# A target maximum zone-centre phonon frequency without LO shift among crystals that contain phosphorus

We seek a crystal among 12 crystals that contain phosphorus with a maximum zone-centre phonon frequency without LO shift of 732.3 cm⁻¹, within 20.0 cm⁻¹. The maximum zone-centre phonon frequency without LO shift is computed for one candidate at a time. The calculations use PET-OMat-S in UPET 0.3.1. Earlier calculations give the bulk modulus of each candidate. The table lists these values.

```
candidate             bulk modulus (GPa)
Ga5SbAs2P2 (I-4m2)                  60.4
NbFeP (half-Heusler)               193.8
MgCdPCl (Pmm2)                      29.1
Pd2Sb2PCl (P2_1)                    74.9
Al6PN5 (Cm)                        156.0
InBAsP (Pmn2_1)                     81.9
Mg3P2 (P-3m1)                       61.7
SrVP2 (I4/mmm)                      73.0
CdGePN (P3m1)                       75.1
Ba2Pd4Bi3P (P4mm)                   49.0
Al4GaP5 (R3m)                       80.7
In5As3P2 (Cm)                       51.9
```

The choice rests on earlier results for crystals that contain phosphorus. There, a higher bulk modulus mostly comes with a higher maximum zone-centre phonon frequency without LO shift.

1. Ga5SbAs2P2 is calculated first. Its maximum zone-centre phonon frequency without LO shift is 334.7 cm⁻¹.
2. The result lies below the target. So we move to a higher bulk modulus. Al6PN5, with 156.0 GPa, gives 769.6 cm⁻¹.
3. This is too high. So a crystal with a lower bulk modulus comes next. That is Al4GaP5, with a bulk modulus of 80.7 GPa. It gives 466.4 cm⁻¹.
4. The value is too low. We choose InBAsP, whose bulk modulus is higher, at 81.9 GPa. It returns 655.1 cm⁻¹.

Final step: no candidate qualifies. The results so far call for a bulk modulus between 81.9 GPa and 156.0 GPa. The search rule points to the same range. None of the candidates not yet tried lies there. Of all four runs, the closest result was 769.6 cm⁻¹, for Al6PN5.